## Finding the biaxial strain in the (100) plane that gives ZrNiSi2 (Pmc2_1) a chosen volume per atom

What biaxial strain in the (100) plane brings the volume per atom of ZrNiSi2 (Pmc2_1) to 14.87 Å³? We accept anything within 0.01 Å³ and find it with PBEsol calculations in VASP 6.6.1. The settings we can run are 0, +0.5, +1 and +1.5 %, and those are the only ones available to us.

Starting at 0 %, we get 14.72 Å³. The result is too low. It helps to recall that stretching a crystal usually gives it more volume. Following that, we try +1 %, which gives 14.87 Å³. This one is on target: +1 % gives 14.87 Å³. In all, we needed two runs.